Sifting through crystals that contain arsenic in pursuit of a given minimum direct gap

Calculations with r2SCAN+D3(BJ) in the unnamed code, made one candidate at a time, are used to find which of 9 crystals that contain arsenic reaches a minimum direct gap of 1.55 eV, within 0.07 eV. Here are the candidates alongside their volume per atom, as found in earlier calculations.

```
candidate           volume per atom (Å³)
SbAs5Te7Se2 (P3m1)                27.530
AgHgAsS3 (Cc)                     21.944
Ga5AsP4 (Imm2)                    20.440
Al7As6P (R3)                      22.227
Al2In2As3P (Amm2)                 24.489
In7As6P (R3)                      27.675
Al2GaAsP2 (Imm2)                  20.954
Cs4CdAsP (R3m)                    45.908
As4Te4SeS (P2/m)                  26.013
```

Earlier results for crystals that contain arsenic show that those with a larger volume per atom mostly have a smaller minimum direct gap, which helps to guide the choice.

The first candidate is Al2In2As3P, with a minimum direct gap of 1.45 eV.

The result falls short, pointing to a crystal with a smaller volume per atom. We take AgHgAsS3, at 21.944 Å³, and obtain 1.51 eV.

This crystal is the one the search set out to find.